Which of 10 crystals of space group Fm-3m that contain bromine has a lattice parameter a of 12.11 Å, within 0.06 Å? The lattice parameter a is calculated with PET-OMat-S in UPET, one candidate at a time.

Already available is the mean atomic mass of every candidate, as shown below.

| candidate | mean atomic mass (u) |
|---|---|
| Cs2CuPbBr6 | 101.6 |
| Rb2PtBr6 | 93.9 |
| Cs2PtBr6 | 104.5 |
| CsTlBr3 | 115.4 |
| Cs2TlBiBr6 | 115.9 |
| K2CuPbBr6 | 82.8 |
| K2PtBr6 | 83.6 |
| Rb2InAuBr6 | 96.2 |
| Li6VBr2Cl6 | 31.0 |
| Rb3SbBr6 | 85.8 |

Earlier results for crystals of space group Fm-3m that contain bromine show that those with a higher mean atomic mass mostly have a larger lattice parameter a. This guides the choice of candidates.

We start with K2CuPbBr6: 11.03 Å.

That is too low, so a crystal with a higher mean atomic mass comes next: CsTlBr3, with a mean atomic mass of 115.4 u. It gives 11.85 Å.

Since the value is below the target, the next candidate has a higher mean atomic mass: Cs2TlBiBr6 at 115.9 u, giving 12.11 Å.

This crystal meets the target of 12.11 Å, and the search stops here.